**Screening films with (100) faces that contain oxygen by electron affinity**

The target is an electron affinity of 4.47 eV, within 0.10 eV, and the candidates are 15 films with (100) faces that contain oxygen. Calculations with PBE in GPAW 26.7.0 are run for one of them at a time. The geometry of each crystal comes from an earlier relaxation with PBEsol. From earlier calculations we already know the band gap of every candidate. They are collected here.

```
candidate,crystal structure,film,band gap (eV)
ZrHfO4(100),P2_1,15.1 Å,3.4
Ta3P3Se2O13(100),–,"10 Å, Se at the surface",0.7
CdSO4(100),Pmn2_1,16.3 Å,2.9
SiGeSn2O8(100),Cmm2,9.6 Å,1.0
Ta2O5(100),Pmmn,9.6 Å,2.1
AlGaO3(100),C2/m,5.9 Å,3.2
ZrSiO4(100),I-4m2,3.7 Å,3.8
TaNO(100),C2/m,12.4 Å,2.3
BAsO4(100),I-4,9.0 Å,3.2
TiO2(100),rutile,4.6 Å,3.2
ScAlGa2O6(100),–,"12 Å, Sc at the surface",3.6
Nb2O5(100),Pmmn,9.5 Å,1.8
AlPO4(100),I-4,5.1 Å,5.6
SiO2(100),P4_12_12,5.0 Å,5.8
LaTaSi2O8(100),I-4m2,6.9 Å,3.2
```

In earlier results for films with (100) faces that contain oxygen, the band gap and the electron affinity mostly move in opposite directions: a larger band gap tends to come with a smaller electron affinity. This informs which candidate we take.

1. Our first choice is AlGaO3(100). The result is 3.92 eV.
2. The value falls short, so we go to TaNO(100), whose band gap of 2.3 eV is smaller. We obtain 4.61 eV.
3. Too high. The next candidate, CdSO4(100), has a larger band gap of 2.9 eV and gives 4.53 eV.

This crystal satisfies the requirement, and we can stop after three runs.